Runs with PBE in CP2K 2026.2 are used to find the biaxial strain in the (001) plane at which ZrHf3O8 (Amm2) reaches an effective electron mass of 0.942 mₑ. A deviation of up to 0.004 mₑ is accepted. We can run at -0.75, 0, +0.75 and +1.5 %. No other settings are possible.

The search begins with a run at +0.75 %, which gives 0.913 mₑ. The value is too low. With one point the direction is unclear. At +1.5 %, the second run gives 0.887 mₑ. The last two runs, joined by a straight line, hit the target near −0.09 %. The closest available setting is 0 %, which gives 0.942 mₑ. This is close enough to the target of 0.942 mₑ. The search is complete.